We seek, among 9 crystals of space group Pmmm that contain copper, a crystal whose net spin moment per atom is 0.88 μB to within 0.02 μB. Each candidate is calculated in turn using PBEsol in Quantum ESPRESSO 7.5.

The table lists the density of states near the Fermi level of every candidate, taken from earlier calculations.

\begin{tabular}{lr}
\hline
candidate & DOS within 0.2 eV of the Fermi level (states/eV per atom) \\
\hline
Co2CuPt & 1.07 \\
MnCoNi5Cu & 1.06 \\
AlFe2Cu & 0.53 \\
CoNiCuPt & 1.37 \\
FeCoCuPd & 0.81 \\
CoCu2Pt & 1.08 \\
Mn2AlCu & 0.80 \\
MnNi5CuPt & 1.32 \\
Co3Cu2Ru & 1.05 \\
\hline
\end{tabular}

Among crystals of space group Pmmm that contain copper, a higher density of states near the Fermi level mostly goes with a smaller net spin moment per atom, according to earlier results. The search uses this rule.

The first candidate is Co3Cu2Ru. Its net spin moment per atom comes out as 0.91 μB. This result is too high. A crystal with a higher density of states near the Fermi level is tried next. That is CoCu2Pt, with a density of states near the Fermi level of 1.08 states/eV per atom. It gives 0.53 μB. The result is below target, so a lower density of states near the Fermi level is called for. MnCoNi5Cu has 1.06 states/eV per atom and comes out at 0.89 μB. The target is met by MnCoNi5Cu, which gives 0.89 μB. This required three runs.